**Worked example: choosing from crystals that contain zinc by band gap**

Worked exercise: from a list of 10 crystals that contain zinc, identify one with a band gap of 1.833 eV, give or take 0.100 eV. The calculations use PBE in CP2K 2026.2 and are done one by one. The crystal structures had been relaxed beforehand with LDA.

The known mean atomic masses of the candidates are these.

```
candidate	structure	mean atomic mass (u)
Zn2Co4AgAu	P2/m	83.92
MgZn3CdS5	R3m	49.32
MgZnO2	Fd-3m	30.42
ZnCo2Au	C2/m	95.05
Zn3Pd2	P4/mmm	81.80
ZnCu3	R-3m	64.00
Zn4CdTe5	I-4m2	101.19
Zn4WO7	F-43m	46.45
ZnGeAs2	I-42d	71.96
MgZn2S3	Cc	41.87
```

In earlier results for crystals that contain zinc, those with a higher mean atomic mass have mostly had a smaller band gap, so we choose candidates with this in mind.

For the first candidate, MgZn2S3, we obtain a band gap of 2.639 eV. Too high, so a higher mean atomic mass is wanted. We take ZnCu3 (64.00 u), which yields 0.000 eV. The straight line through the last pair of results reaches the target at a mean atomic mass of about 48.63 u. We therefore take MgZn3CdS5, whose mean atomic mass is 49.32 u, and find 1.822 eV. This crystal is therefore the one we wanted, found after three runs.